Calculations with PW91 in SIESTA are used to find out which strain along [110] under uniaxial stress brings the transverse strain of MgO (rock salt) to 0.26 %, to within 0.02 %. No settings other than -1.5, -0.75, +0.75 and +1.5 % can be used in the calculations.

Starting at +0.75 %, the calculated value is -0.12 %. At this stage the value is too low. Since a crystal that is stretched in one direction usually shrinks across it, the search moved to -1.5 %, and the calculation there gave 0.25 %. Since this lies within the tolerance, no further runs are needed.